Finding the pressure at which Ag2PSe (R-3m) reaches a target lattice parameter a

We want the pressure at which Ag2PSe (R-3m) has a lattice parameter a of 3.87 Å. A tolerance of 0.01 Å is allowed. The runs use PBE in SIESTA. The setting is limited to a fixed set. It can take 0, 2.5, 5 and 7.5 GPa, and nothing in between.

First run: 0 GPa. Result: 3.94 Å. The current result is too high. We know that pressure usually shortens the lattice parameters. So we move to 2.5 GPa. The result there is 3.91 Å. A straight line through the last two runs reaches the target at about 5.8 GPa. The nearest available setting is 5 GPa. It gives 3.89 Å. Draw a straight line through the last two points. It hits the target near 7.5 GPa. The next run is at 7.5 GPa and gives 3.87 Å. Close enough. The search stops after four runs.